This search covers 12 crystals of space group R3m and targets a density of 2.638 g/cm³ within 0.300 g/cm³. The density is calculated for each candidate in turn, with PET-OMat-S in UPET. The mean atomic mass is already known for each candidate and is listed below.

| candidate | mean atomic mass (u) |
|---|---|
| Li2Sn2C3 | 41.05 |
| Al3In2Sb4P | 82.86 |
| CaZrPN | 44.07 |
| SrZnGaPt | 104.45 |
| TiVMoC2 | 43.76 |
| Mg5Se2S3 | 37.56 |
| SiGe5Sn2 | 78.58 |
| AlCuBrN | 46.11 |
| HfTaVC2 | 86.88 |
| Ta2NbMoC4 | 74.85 |
| LiCoSeO | 40.21 |
| LuScO3 | 53.58 |

Among crystals of space group R3m, a higher mean atomic mass has mostly gone with a higher density in earlier results. We use this to pick candidates.

Our first calculation, for Al3In2Sb4P, yields 4.503 g/cm³. To bring the value down, the search moves to a lower mean atomic mass and takes Ta2NbMoC4 (74.85 u), which gives 11.220 g/cm³. Against expectation, Ta2NbMoC4 moved the result away from the target. The mean atomic mass is clearly only part of the picture, and we continue. To bring the value down, the search moves to a lower mean atomic mass and takes Mg5Se2S3 (37.56 u), which gives 2.537 g/cm³. The search ends here, since this crystal is the one that matches 2.638 g/cm³.